**Search for the share of K replaced by Cs that gives K6ZnSe4 (P6_3mc) a target density**

The share of K replaced by Cs is to be found at which K6ZnSe4 (P6_3mc) has a density of 4.07 g/cm³, within 0.04 g/cm³. Calculations are done with PBE in VASP. Calculations are possible at 0, 25, 50, 83.3 and 100 % and at no other setting.

At 100 %, the first result is 4.19 g/cm³. The result from the first run, made at one end of the settings, is too high. The search is thus confined to one side, and 83.3 % follows. The value obtained is 4.00 g/cm³. No available setting satisfies the tolerance. 83.3 % and 100 % are neighbours whose results enclose 4.07 g/cm³, but neither is close enough. 83.3 % is the closest, with 4.00 g/cm³. Linear interpolation between them gives about 89 %.